### The density of crystals that contain tellurium and the search for a match

The search covers 16 crystals that contain tellurium. The goal is a density of 5.12 g/cm³, within 0.20 g/cm³. One by one, candidates get a MACE-MPA-0+D3(BJ) calculation in MACE. The table below gives the mean atomic mass of each candidate, which is known in advance.

```
candidate,structure,mean atomic mass (u)
Bi2Te2Se,R-3m,150
Al6In2Te2Se3S3,P3m1,61
Zn2Cd2TeSe3,R3m,90
Sc6TeO12,R-3,31
Li4TeSeO8,Amm2,26
Sb2Te2Se,R3m,116
Zn2TeS,R3m,73
NbCu3Te4,P-43m,99
GePTe3,R-3,97
Bi2Te2Se,P2/m,150
KLaTe2,R-3m,108
BiSbTe2Se,P2/m,133
BiSb3Te2Se4,Pm,115
Ga3In5Te8,P3m1,113
Bi5SbTe8S,Cm,148
Sb2Te3,Pnma,125
```

A rule of thumb guides the next pick. In earlier results for crystals that contain tellurium, those with a higher mean atomic mass mostly have a higher density.

We start with Sc6TeO12. The result is 4.48 g/cm³.

Too low. Zn2TeS has a higher mean atomic mass, namely 73 u, so it comes next. It gives 5.11 g/cm³.

That matches the target of 5.12 g/cm³. The search ends here, after two runs.